## Mean nearest-neighbour distance of AlGaSbAs (P3m1) as a function of share of Sb replaced by P

This search determines the share of Sb replaced by P that gives AlGaSbAs (P3m1) a mean nearest-neighbour distance of 2.40 Å within 0.01 Å. Each run is a MACE-MPA-0+D3(BJ) calculation in MACE 0.3.16. No runs can be made at settings other than 0, 33.3, 66.7 and 100 %.

Starting at 0 %, the result is 2.50 Å. The first run used the setting at one end of the range. Its value was too high. Only settings on one side are left, so 66.7 % is next. It gives 2.42 Å. The previous step did not go far enough, so 100 % is tried next, with the result 2.40 Å. The value falls inside the tolerance, which ends the search.